Search over the strain along [001] under uniaxial stress for a target minimum direct gap of GaN (zinc blende)

For GaN (zinc blende), the strain along [001] under uniaxial stress giving a minimum direct gap of 1.744 eV (within 0.005 eV) is determined by a series of LDA runs in CP2K 2026.2. No settings other than 0, +0.8, +1.6 and +2.4 % were considered in the runs.

Starting at 0 %, a value of 1.816 eV is obtained.

The first run was made at the extreme setting and gave a value that is too high, so only settings on one side remain. The next run, at +1.6 %, gives 1.747 eV.

This result lies within the tolerance, so no further runs are made.